The question here is at which strain along [110] under uniaxial stress the density of ZrO2 (P4_2/nmc) reaches 5.899 g/cm³, within 0.005 g/cm³. We answer it with PET-OMat-S calculations in UPET 0.3.1. The available settings are limited to 0, +1, +2 and +3 %.

Starting at +2 %, the result is 5.831 g/cm³. Our current value is too low, and stretching a crystal usually lowers its density. The search therefore moves to +1 %, which gives 5.867 g/cm³.

A straight line through the last two runs reaches the target at about +0.1 %. The nearest setting available is 0 %, which gives 5.901 g/cm³. The result is close enough to the target, so we are done after three runs.